The question here is which of 13 crystals that contain phosphorus reaches a minimum optical phonon frequency of 54.1 cm⁻¹, give or take 4.0 cm⁻¹. We calculated the minimum optical phonon frequency one candidate at a time, using LDA in CP2K 2026.2.

We start from the volumes per atom of the candidates, which were calculated before:

```
candidate,volume per atom (Å³)
AlPN2 (C2/m),12.0
GaIn2SbP2 (P3m1),25.8
YScP2 (P4/mmm),19.6
In3SbAsP (P3m1),28.7
AlGaPN (R3m),15.1
GaInBiP (Pmm2),27.4
Al2AsP (P-4m2),21.1
InBP2 (P3m1),17.4
InBAsP (R3m),18.8
Al3SbP2 (I-4m2),22.5
Ca3Ag3Bi2P (P-6),22.5
Ga4BiSb2P (I-4),26.1
Al3AsP2 (P3m1),20.8
```

Our choice was guided by earlier results for crystals that contain phosphorus, where those with a larger volume per atom mostly have a lower minimum optical phonon frequency.

We started with InBAsP, which gives 69.7 cm⁻¹. This is too high, so next we tried a crystal with a larger volume per atom: Al3AsP2, whose volume per atom is 20.8 Å³. It gives 78.2 cm⁻¹. This goes against the rule of thumb: Al3AsP2 takes us further from the target. Clearly the volume per atom does not decide everything, so we continued. As the result is above the target, the next candidate should have a larger volume per atom. Al3SbP2, at 22.5 Å³, comes out at 83.3 cm⁻¹. Against our rule of thumb, Al3SbP2 ends up further from the target. This shows that the volume per atom is not the only thing that counts, so we continued the search. To lower the result, Ga4BiSb2P is chosen, whose volume per atom is larger (26.1 Å³). Its value is 54.9 cm⁻¹. This crystal fits the target of 54.1 cm⁻¹, and the search ends after four runs.